The target is an elastic constant C11 of 348.1 GPa within 10.0 GPa. Candidates are 9 crystals of four elements, calculated successively with SevenNet-0+D3(BJ) in SevenNet 0.13.0.

The mean nearest-neighbour distance of each candidate is known from earlier calculations, as listed below.

```
candidate           mean nearest-neighbour distance (Å)
NaCeTi2O6 (Fm-3m)                                2.0933
Mg2Cd2TeSe3 (P3m1)                               2.6120
Al4Te2SeS (P3m1)                                 2.5006
BaZrI2O2 (P4mm)                                  2.6223
LaTaSi2O8 (I-4m2)                                1.7461
Cs2CdS2O6 (R-3m)                                 1.9085
Al4GaSb2P3 (R3m)                                 2.4225
ZrHfGe2O8 (I-4)                                  1.8475
Zr2TiVS8 (P-3m1)                                 2.4779
```

The choice is guided by earlier results for crystals of four elements: those with a larger mean nearest-neighbour distance mostly have a lower elastic constant C11. Al4Te2SeS is tried first, with an elastic constant C11 of 66.6 GPa. The result falls short of the target. Next is LaTaSi2O8, with a smaller mean nearest-neighbour distance of 1.7461 Å, which yields 349.5 GPa. With this result, the crystal matching 348.1 GPa is found.